Identifying a crystal with the target effective hole mass among crystals that contain antimony

To find an effective hole mass of 0.280 mₑ within 0.050 mₑ among 12 crystals that contain antimony, candidates are calculated one at a time with r2SCAN+D3(BJ) in VASP. All crystal structures were relaxed beforehand with PBE+D3(BJ).

Previously calculated minimum direct gaps of the candidates are given in the table below.

| candidate | minimum direct gap (eV) |
|---|---|
| Bi2Sb2Se3S3 (R3m) | 0.51 |
| Bi2Sb2Te5S (Pm) | 0.53 |
| Bi2Sb2Te3S3 (R3m) | 0.49 |
| Bi2Sb2Te3S3 (Cm) | 0.62 |
| Sb2Te3 (Pnma) | 0.62 |
| SnPbSbP (R3m) | 0.99 |
| Sb2S3 (Pnma) | 1.34 |
| BiSb3S6 (R3m) | 0.45 |
| Sb6Te6Se2S (Cm) | 0.39 |
| BiSbI6 (R3) | 2.40 |
| BiSbTeSe2 (R3m) | 0.57 |
| Sb2Se3 (Pnma) | 1.02 |

Among crystals that contain antimony, a larger minimum direct gap has mostly gone with a larger effective hole mass in earlier results. The choice is guided by this.

1. The search begins with BiSbTeSe2, with an effective hole mass of 0.128 mₑ.
2. Since the result is too low, we turn to a larger minimum direct gap and take Bi2Sb2Te3S3 (Cm) (0.62 eV). It gives 0.180 mₑ.
3. Being too low, the result calls for a larger minimum direct gap. SnPbSbP, with 0.99 eV, gives 0.269 mₑ.

This result is within tolerance of the target, so this is the crystal sought.